The volume per atom of BeS (zinc blende) was to be brought to 14.595 Å³, within 0.010 Å³, by choice of the strain along [111] under uniaxial stress. The runs used PET-MAD-S 1.6 in UPET. Only the settings 0, +0.8, +1.6 and +2.4 % were available for the runs.

The search began at 0 %, which gave 14.425 Å³. So far the value had been too low. It is known that stretching a crystal usually gives it more volume. On that basis +0.8 % was chosen next, and it gave 14.507 Å³. A straight line through the last two runs reached the target at about +1.66 %. The nearest setting available, +1.6 %, gave 14.590 Å³. With this the target was reached within the tolerance. The search took three runs in total.

All runs described above are listed below in the order in which they were made.

| strain (%) | volume per atom (Å³) |
|---|---|
| 0 | 14.425 |
| 0.8 | 14.507 |
| 1.6 | 14.590 |